For NbAl3 (I4/mmm), we look for the pressure that gives a product of resistivity and mean free path of 73.5 ×10⁻¹⁶ Ω m², to within 0.1 ×10⁻¹⁶ Ω m². Each run is a PBE calculation in VASP 6.6.1. The choice is restricted to 0, 1.5, 3 and 6 GPa, since these are the only settings at which a run can be made.

The search opens with a run at 0 GPa, which gives 73.0 ×10⁻¹⁶ Ω m².

Starting at an end of the range gave a value that was too low. That leaves a single direction to search in, and the next choice is 1.5 GPa. It yields 73.5 ×10⁻¹⁶ Ω m². That is close enough to the target of 73.5 ×10⁻¹⁶ Ω m², so we stop.